**Determination of the biaxial strain in the (001) plane at which PbS (rock salt) attains a specified density**

For PbS (rock salt), the biaxial strain in the (001) plane is to be found at which the density equals 7.110 g/cm³ within 0.020 g/cm³. Runs are made with r2SCAN in GPAW. No settings other than 0, +1, +2 and +3 % are available for runs.

Starting at 0 %, the calculation yields 7.479 g/cm³. A value that is too high has been obtained up to this point. Given that stretching a crystal usually lowers its density, the next run is made at +2 %. The result is 7.224 g/cm³. On a straight line through the last two results the target lies near +2.9 %. This is approximated by +3 %, which gives 7.102 g/cm³. Agreement with the target within the tolerance is reached, and the search is closed, three runs having been made.